Identification of a crystal with the required minimum direct gap among crystals that contain selenium

Sought is the crystal among 10 crystals that contain selenium with a minimum direct gap of 2.760 eV, within 0.090 eV. The minimum direct gap is calculated one candidate at a time with PBE+SOC in Elk. All structures had been relaxed with PBEsol before the values were calculated.

Each candidate is listed below together with its known mean atomic mass.

| candidate | structure | mean atomic mass (u) |
|---|---|---|
| ZnSe | zinc blende | 72 |
| SrSe | rock salt | 83 |
| MgSe | rock salt | 52 |
| BeSe | zinc blende | 44 |
| Cs2HgSe | Heusler | 136 |
| BaSe | rock salt | 108 |
| ZnSe | wurtzite | 72 |
| SnSe | rock salt | 99 |
| CdSe | zinc blende | 96 |
| CaSe | rock salt | 60 |

The choice is guided by a trend seen in earlier results for crystals that contain selenium: as the mean atomic mass rises, the minimum direct gap mostly falls.

1. The search starts with BaSe, for which 1.960 eV is obtained.
2. Since the value is too low, CdSe is calculated next for its lower mean atomic mass of 96 u. The result is 0.475 eV.
3. The result for CdSe moved away from the target, against the rule of thumb, so the mean atomic mass is not all that counts. The search is continued. Since the value is too low, BeSe is calculated next for its lower mean atomic mass of 44 u. The result is 4.292 eV.
4. From a straight line through the two latest results, a mean atomic mass of about 65 u is expected. Of the remaining crystals, CaSe (60 u) is nearest, giving 2.818 eV.

The search among the crystals ends here, since this one fulfils the condition.